Searching crystals of four elements for a wanted longitudinal speed of sound

In this part we want to find which of 15 crystals of four elements has a longitudinal speed of sound of 3.85 km/s, within 0.20 km/s. The longitudinal speed of sound is calculated for one candidate at a time with SevenNet-l3i5 in SevenNet. The known mean atomic mass values of the candidates are these:

```
candidate    structure  mean atomic mass (u)
Mg4HfSnO8         P2/m                 37.32
ScGa2InO6        P-3m1                 39.52
Mg6TeSO12          R-3                 24.87
NiPd2Pt2Ge        Pmmm                122.39
Ag3Bi2SbS6       P-3m1                 87.97
MgZnAl4Se8       F-43m                 59.24
GaInAg2O4         P2/m                 58.03
Li2Al3AuO6        C2/m                 32.32
Na4SiGeS6           Cm                 32.09
EuAl9CoPd        P-6m2                 46.68
TiVPb2O6        P4/mmm                 60.92
NbMo3CN3          P3m1                 54.35
GeSnPbC           P3m1                102.64
CoW3Si6Ge2        C2/m                 77.02
AlGa2In2Sb5       Imm2                100.49
```

Earlier results for crystals of four elements show that those with a higher mean atomic mass mostly have a lower longitudinal speed of sound. We used this to guide which candidate to try.

1. We started with NbMo3CN3, which gives 7.65 km/s.
2. Since this is too high, the next candidate should have a higher mean atomic mass. We chose NiPd2Pt2Ge (122.39 u) and got 3.93 km/s.

Since this is within the tolerance of the target, we can stop here.